At which share of Ga replaced by In does the band gap of Ga3AsP2 (Cc) come to 1.39 eV, within 0.05 eV? We settle this by calculations with r2SCAN+rVV10 in the unnamed code. Calculations are available only at the following settings: 0, 33.3, 66.7, 83.3 and 100 %.

At 0 %, the first run gives 1.70 eV.

Starting at the limit of the range, the first run gave too high a value. The remaining settings all lie on one side of it. Of these, 33.3 % comes next. Its run gives 1.39 eV. The result lies within the tolerance of the target value, so no further runs are needed.